Goal for Sb6Te8S (single layer): find the biaxial strain in its plane at which its mean nearest-neighbour distance reaches 3.0305 Å, within 0.0006 Å. We calculate this with MACE-MPA-0 in MACE 0.3.16. The available settings are limited to 0, +0.8, +1.6 and +2.4 %, and the answer must be sought among these.

The first run, at +1.6 %, gives 3.0291 Å.

+2.4 % is the next setting to try, since the current value is too low and stretching a crystal usually moves its atoms apart. It comes out at 3.0307 Å.

This falls within the tolerance of the target, and the search ends after two runs.

If we interpolate between the runs, the exact value of 3.0305 Å falls at about +2.300 %.